Which of 8 crystals that contain titanium has an electronic permittivity of 6.16, within 0.10? Calculations with PBEsol in Quantum ESPRESSO 7.5, one candidate at a time, can find out. These values rest on structures that had already been relaxed with a different method, PBE. Earlier calculations already give the minimum direct gap of each candidate, as the table shows.

```
candidate                  minimum direct gap (eV)
PbTiO3 (P4mm)                                 2.80
HfTiO4 (F-43m)                                4.02
TiSiO4 (F-43m)                                4.26
TiO2 (Fd-3m)                                  3.23
CaTiO3 (Amm2)                                 2.95
TiO2 (P6_222)                                 3.40
PbTiO3 (Amm2)                                 2.58
SrTiO3 (cubic perovskite)                     2.15
```

Among crystals that contain titanium, a larger minimum direct gap has mostly gone together with a lower electronic permittivity in earlier results, and that pattern guides the search.

The search starts with HfTiO4, which gives 2.69. Below the target, then. Next in line is PbTiO3 (Amm2), chosen for its smaller minimum direct gap of 2.58 eV, and it gives 7.10. Joining the last two results with a straight line points to a minimum direct gap of roughly 2.89 eV. That makes CaTiO3, with 2.95 eV, the next choice. It returns 5.59. By a linear estimate from the last two results, the target lies near a minimum direct gap of 2.81 eV. The closest remaining candidate is PbTiO3 (P4mm), at 2.80 eV, which yields 6.23. This is the crystal the search was looking for, found after four runs.